At which pressure does the maximum zone-centre phonon frequency without LO shift of ZnSiN2 (P3m1) reach 1009.1 cm⁻¹, within 2.0 cm⁻¹? Calculations with MACE-MPA-0 in MACE answer this. Only the settings 0, 3, 6 and 9 GPa are available for a run, and the search stays within them.

We start at 0 GPa and obtain 962.9 cm⁻¹. The search starts at the end of the available range, but the value there is too low. As a result, every remaining candidate lies on one side, and 6 GPa comes next. It yields 994.2 cm⁻¹.

A straight line through the last two runs reaches the target at about 8.9 GPa. The nearest available setting is 9 GPa, and it gives 1008.4 cm⁻¹. With this value inside the tolerance, no further run is needed.